For GaP (zinc blende), the aim is to locate the biaxial strain in the (001) plane at which the strain normal to the plane equals 1.9 % within 0.2 %. The runs below were done with r2SCAN in VASP. For this question the available runs cover -2.4, -1.2, +1.2 and +2.4 % only.

The opening run is made at -1.2 % and comes out at 1.0 %. The value so far is too low, and since a crystal that is stretched in a plane usually gets thinner across it, the next setting to try is -2.4 %, which gives 2.0 %. The result lies within the allowed deviation from the target, so the search ends after two runs. By interpolation, a setting of about -2.28 % would give exactly 1.9 %.